The aim is to find the biaxial strain in the (001) plane at which the minimum direct gap of La2Ti3ZnO10 (I-4m2) reaches 2.260 eV, within 0.004 eV. Calculations with PBE in VASP answer this. The calculations are available only at the following settings: -0.5, 0, +0.5 and +1 %.

The initial setting is -0.5 %. It gives 2.344 eV. The first run was made at an extreme setting. Its result was too high. This left only the settings on one side as candidates. The next choice was +0.5 %, which gave 2.285 eV.

A linear estimate puts the target at roughly +0.92 %. The nearest setting, +1 %, gives 2.259 eV. With this result, the target of 2.260 eV is met within the tolerance. The search is complete.